The task is to locate the strain along [1-100] under uniaxial stress for which the minimum direct gap of Lu4ScAl2GaO12 (R3) equals 3.64 eV, with a tolerance of 0.01 eV. All runs use PBEsol in the unnamed plane-wave code. Calculations are available only at -1.2, 0, +1.2 and +2.4 %, so the question can be answered only for these settings.

The first run, at 0 %, gives 3.70 eV. A second run at -1.2 % serves to find the direction, as the first value is too high. This run yields 3.76 eV. According to a linear estimate from the last two runs, the target lies at about +1.2 %. A run at the nearest available setting, +1.2 %, gives 3.64 eV. Since the target of 3.64 eV is met within the tolerance, the search stops here.